# Adjustment of share of In replaced by Al to reach a chosen transverse speed of sound for InP (zinc blende)

For InP (zinc blende), the share of In replaced by Al is sought at which the transverse speed of sound comes to 2.9 km/s, with a tolerance of 0.1 km/s. Each run uses PBE as implemented in GPAW 26.7.0. The available runs are restricted to the settings 0, 25, 50, 75 and 100 %.

At 100 %, the first run yields 4.5 km/s. Because the initial run was made at the extreme setting and its value was too high, the search could continue in one direction only. At 75 % the value is 3.8 km/s. The last two results, joined by a straight line, reach the target at roughly 43 %. At 50 %, the nearest available setting, the result is 3.3 km/s. Drawing a straight line through the two most recent results gives about 30 % for the target. The run at 25 %, the nearest available setting, gives 2.9 km/s. With this result the target of 2.9 km/s is met within the tolerance, and the search ends.